The question addressed is which biaxial strain in the (001) plane brings the in-plane stress of Cu4SiSnO8 (P2/m) to -8.43 GPa, within 0.70 GPa. Answers are obtained from PET-OMat-S calculations carried out in UPET 0.3.1. Within this study, a crystal can be evaluated at -3, -1.5, +1.5 and +3 % only.

The first run, at -1.5 %, gives -3.96 GPa. So far the value is too high. It is known that more stretching needs more tensile stress. The search therefore moves to -3 %, and the result is -8.31 GPa. This agrees with the target of -8.43 GPa within the tolerance, and the search ends after two runs.